# SiGeP2 (P3m1): finding the pressure that gives the wanted minimum direct gap

Goal: a minimum direct gap of 0.905 eV for SiGeP2 (P3m1), within 0.020 eV, by adjusting the pressure. Calculations: rVV10, Quantum ESPRESSO. Runs are possible at 0, 0.5, 1 and 2 GPa and at no other settings.

Starting at 0 GPa, I get 1.240 eV. The next run uses 0.5 GPa and gives 1.140 eV. I chose it because the first run, made at the extreme setting, gave a result that was too high, so only settings on one side were left. A straight line through the last two runs reaches the target at about 1.67 GPa. The nearest setting available is 2 GPa, which gives 0.898 eV. This meets the target of 0.905 eV within the tolerance, and I stopped after three runs.